At which biaxial strain in the (0001) plane does the band gap of MoTeSe (R3m) come to 0.535 eV, within 0.007 eV? We answer this with LDA runs in CP2K. The only settings we can calculate are -1, 0, +1 and +2 %.

Starting point 0 %. Result: 0.575 eV. The result lies above the target. To find out which way to go, we run at +2 % and get 0.478 eV.

A straight line through the last two runs reaches the target at about +0.8 %. The nearest available setting is +1 %, and it gives 0.532 eV. The result falls within the tolerance, and the search ends.